**A search among crystals that contain platinum for a given density**

Among 13 crystals that contain platinum, a crystal with a density of 8.71 g/cm³, within 0.40 g/cm³, is sought. Each candidate is calculated in turn with LDA using ABINIT 10.8.3. The table below gives the known mean atomic mass of each candidate.

```json
[
  {"candidate": "LiGa2Pt", "structure": "Heusler", "mean atomic mass (u)": 85.4},
  {"candidate": "LiAl2Pt", "structure": "Heusler", "mean atomic mass (u)": 64.0},
  {"candidate": "PtSi2", "structure": "fluorite", "mean atomic mass (u)": 83.8},
  {"candidate": "Ni3PtSi8", "structure": "Pm-3m", "mean atomic mass (u)": 49.7},
  {"candidate": "GaPt5P", "structure": "P4/mmm", "mean atomic mass (u)": 153.7},
  {"candidate": "NbGaPt", "structure": "half-Heusler", "mean atomic mass (u)": 119.2},
  {"candidate": "TaGaPt", "structure": "half-Heusler", "mean atomic mass (u)": 148.6},
  {"candidate": "CaPt5", "structure": "P6/mmm", "mean atomic mass (u)": 169.2},
  {"candidate": "CuPtSb2", "structure": "P-3m1", "mean atomic mass (u)": 125.5},
  {"candidate": "InPt5P", "structure": "P4/mmm", "mean atomic mass (u)": 160.2},
  {"candidate": "Pt2Si", "structure": "I4/mmm", "mean atomic mass (u)": 139.4},
  {"candidate": "TaTlPt", "structure": "half-Heusler", "mean atomic mass (u)": 193.5},
  {"candidate": "LiIn2Pt", "structure": "Heusler", "mean atomic mass (u)": 107.9}
]
```

Earlier results for crystals that contain platinum show that a higher mean atomic mass mostly comes with a higher density. This trend guides the choice of candidates.

The calculation for CaPt5, chosen first, gives a density of 16.15 g/cm³. The result is too high. The next candidate, LiGa2Pt, has a lower mean atomic mass (85.4 u) and gives 10.37 g/cm³. Drawing a straight line through the two latest results gives a mean atomic mass of roughly 61.3 u. Among the candidates left, LiAl2Pt (64.0 u) is closest and gives 7.95 g/cm³. Linear estimation from the last two results places the target near a mean atomic mass of 70.7 u. The closest remaining candidate is PtSi2, at 83.8 u, which gives 8.89 g/cm³. This crystal therefore meets the criterion, and the search stops after four runs.